Calculations with PBEsol in the unnamed code are used to find which of 10 crystals that contain lutetium has a formation energy of -2.507 eV/atom. Candidates are taken one by one, and a deviation of up to 0.100 eV/atom is accepted.

The mean atomic mass is already known for every candidate:

| candidate | structure | mean atomic mass (u) |
|---|---|---|
| LuScV2O8 | I-4m2 | 37 |
| Lu3AlO6 | R-3 | 65 |
| Lu2BiP | P4/nmm | 147 |
| LuScNb2O8 | I-4m2 | 44 |
| LuCrAsS | P4/nmm | 83 |
| LuYO3 | R3c | 62 |
| LuVAg | I4mm | 111 |
| LuAsO4 | I4_1/amd | 52 |
| LaLuO3 | P-6m2 | 72 |
| Lu2NiO4 | I4/mmm | 68 |

For crystals that contain lutetium, earlier results show that the formation energy is mostly higher where the mean atomic mass is higher. This helps in choosing which candidate to try.

The first candidate is LuCrAsS. Its formation energy comes out as -0.853 eV/atom. Too high. The search moves to a lower mean atomic mass and takes LuScV2O8 (37 u). Its result is -2.990 eV/atom. The last two results, on a straight line, point to a mean atomic mass of about 47 u. Among those left, LuScNb2O8 is closest with 44 u. Its result is -3.017 eV/atom. Contrary to the rule of thumb, LuScNb2O8 takes the value away from the target. So the mean atomic mass does not settle everything. The search proceeds. Since the value is too low, LuAsO4 is chosen next for its higher mean atomic mass, 52 u. It gives -2.409 eV/atom. This is the crystal the search was aiming for.